Among 11 crystals that contain zirconium, one with a Debye temperature of 286 K within 20 K is sought. PET-OMat-S calculations in UPET 0.3.1, one candidate at a time.

The volume per atom of the candidates, from earlier calculations:

| candidate | volume per atom (Å³) |
|---|---|
| Zr4HfN5 (I4/m) | 12.041 |
| ZrTa5NiGe2 (Amm2) | 17.181 |
| Zr2FeCu3 (R-3m) | 14.786 |
| Zr3BiN (Cmcm) | 19.351 |
| Zr2Ti2VN5 (Immm) | 10.627 |
| ZrSi3Ge2N8 (R-3m) | 10.002 |
| ZrV2H4 (I4_1/a) | 8.384 |
| Zr2TaWN2 (P4mm) | 14.709 |
| ZrNiGe (P6_3mc) | 16.078 |
| Zr2TaC (P6_3/mmc) | 17.240 |
| Zr4CN3 (C2/m) | 12.374 |

Previous results for crystals that contain zirconium mostly pair a larger volume per atom with a lower Debye temperature, and candidates are chosen accordingly.

First candidate: Zr4CN3, 642 K.

The value is above the target, so the next candidate has a larger volume per atom. This is Zr3BiN (19.351 Å³), which gives 279 K.

Close enough to 286 K, so this is the crystal sought.